Screening crystals of three elements by their Debye temperature

We have 12 crystals of three elements. We want one with a Debye temperature of 202.71 K, give or take 10.00 K. Each candidate is calculated separately with MACE-MPA-0 in MACE. Before we start, let us look at what is known. Earlier calculations provide the volume per atom of each candidate. The table lists them.

```
candidate     structure  volume per atom (Å³)
In2Cd2O5       P6_3/mmc                  15.3
HfTaC2           P4/nmm                  11.8
Fe2CoNi            P3m1                  11.6
Co3Ni3Pt2          C2/m                  12.4
AlTlNi2          P4/mmm                  14.5
Al3As2P           I-4m2                  22.4
YAlAu      half-Heusler                  24.5
Ta3WN4             Imm2                  10.6
AlGaIr2          P4/mmm                  13.9
Cd4As2Se          P-6m2                  31.1
NbAl5Ir2         I4/mmm                  15.0
Sc3InN            Pm-3m                  17.9
```

Earlier work on crystals of three elements gives us a hint. If the volume per atom is larger, the Debye temperature is mostly lower. We follow this hint when choosing.

We start with Sc3InN. The calculation gives 505.57 K.

The target is lower than this. We move to a crystal with a larger volume per atom. That is Cd4As2Se, at 31.1 Å³. The result is 156.41 K.

This falls short of the target. Next we look for a smaller volume per atom. We take YAlAu, whose volume per atom is 24.5 Å³. It yields 197.88 K.

That is a match. The crystal meets the target of 202.71 K, and the search ends after three runs.